Here the aim was a degree of spin polarisation near the Fermi level of 41.98 %, within 1.00 %, among 8 crystals that contain nickel. Each candidate was calculated in turn at the PBE+rVV10L level in VASP 6.6.1.

As a starting point, the following table gives the volume per atom of each candidate from earlier calculations.

```
candidate  structure  volume per atom (Å³)
TiCoNiRu       F-43m                 12.83
TaCoNiRu       F-43m                 13.51
HfCoNiRu       F-43m                 14.09
CoNiCuRu       F-43m                 12.13
MnZnNi2         Pmmm                 12.01
Mn2FeNi       P4/mmm                 11.66
Fe6NiPt       P4/mmm                 12.24
Co6NiPt       P4/mmm                 11.43
```

Earlier results for crystals that contain nickel show that those with a larger volume per atom mostly have a higher degree of spin polarisation near the Fermi level, and this trend guided the choice of candidates. Starting with TiCoNiRu, we obtain a degree of spin polarisation near the Fermi level of 63.28 %. Being too high, the value calls for a smaller volume per atom. For CoNiCuRu, with 12.13 Å³, the result is 43.86 %. Assuming a linear relation between the last two points, the target corresponds to a volume per atom of roughly 12.06 Å³. Among the candidates left, MnZnNi2 is closest at 12.01 Å³, and it yields 3.51 %. With the results in hand and the search rule applied, the wanted crystal is expected to have a volume per atom between 12.01 Å³ and 12.13 Å³. Among the candidates not yet tried, none lies in that range, and the search therefore ends here. The closest value was found for CoNiCuRu, namely 43.86 %.